Which of 8 crystals of space group R32 had a minimum direct gap of 2.75 eV, within 0.06 eV? To find out, we calculated the minimum direct gap of one candidate at a time, using rSCAN in VASP. The structures used here came from an earlier relaxation with PBEsol. We already had the mean atomic mass of all candidates, as shown in the table below.

```
candidate  mean atomic mass (u)
KBe2BO3F2                 17.10
Sc2ZrPbO6                 48.43
ZrPbBi2O6                 81.24
GaIn3O6                   51.02
La2ZrPbO6                 67.22
Y2ZrPbO6                  57.22
AlInO3                    37.96
ZrAl2PbO6                 44.84
```

Our choice was guided by earlier results for crystals of space group R32. In those, a higher mean atomic mass had mostly come with a smaller minimum direct gap.

1. We began with AlInO3 and obtained a minimum direct gap of 3.56 eV.
2. The result was above the target. We therefore picked ZrAl2PbO6, with a higher mean atomic mass of 44.84 u, and got 3.08 eV.
3. A straight line through the last two results put the target at a mean atomic mass of about 49.57 u. Of the candidates left, Sc2ZrPbO6 came nearest (48.43 u), and it gave 2.76 eV.

That was close enough, and we had found the crystal we were after.